To see at which strain along [100] under uniaxial stress AlGa6As5P2 (Cm) attains a volume per atom of 22.77 Å³, within 0.01 Å³, we run a sequence of calculations with PBE in VASP. The calculations are limited to a fixed set of settings, namely -1, -0.5, 0, +0.5 and +1 %, and no values in between are available.

At 0 %, the starting point, the result is 22.85 Å³. The value so far is too high. Since stretching a crystal usually gives it more volume, the next setting should lie on the side this indicates, and so we take −1 %, which gives 22.75 Å³. The runs at −1 % and 0 % fall on either side of the target. So −0.5 % is next, and it yields 22.80 Å³. Between the neighbouring settings −1 % and −0.5 % the result passes the target of 22.77 Å³, yet neither run falls within the tolerance. The best we have is −1 %, which gives 22.75 Å³. If we interpolate linearly, the target corresponds to about −0.80 %.

The following table gathers the runs from the preceding steps, kept in their original order.

| strain (%) | volume per atom (Å³) |
|---|---|
| 0 | 22.85 |
| −1 | 22.75 |
| −0.5 | 22.80 |